This search asks which of 15 crystals that contain selenium has a formation energy of −0.081 eV/atom to within 0.020 eV/atom. Candidates are calculated one by one with PBEsol, using Quantum ESPRESSO 7.5. The known mean atomic mass of each candidate is given in the following table.

| candidate | structure | mean atomic mass (u) |
|---|---|---|
| AlGaSe3 | Imma | 67 |
| Zn3CdSeS3 | P3m1 | 60 |
| MgZn2Se3 | I-4m2 | 65 |
| Zn4Se3S | Pm | 66 |
| AlHgAsSe | R3m | 95 |
| Zn5TeSeS3 | C222_1 | 63 |
| LiCuAg2Se2 | P-6m2 | 74 |
| KPt2Se3 | R-3m | 111 |
| Hg6SeS5 | P-3m1 | 120 |
| Ca2Ge2Te3Se3 | Cm | 85 |
| ZnGa2Se4 | Ama2 | 74 |
| Fe2GeSeS2 | Pc | 55 |
| CuGe4Te2Se3 | R3m | 85 |
| Zn2SeS | R-3m | 60 |
| MnTeSe | P2_1/c | 87 |

Earlier work on crystals that contain selenium shows that their formation energies mostly grow with their mean atomic masses, so the mean atomic mass of a candidate is a fair guide to its formation energy.

The first candidate is ZnGa2Se4, and its formation energy comes out as −0.598 eV/atom. That falls short. A crystal with a higher mean atomic mass is next, namely Hg6SeS5 at 120 u, giving −0.072 eV/atom. The search ends here, since this crystal is the one sought.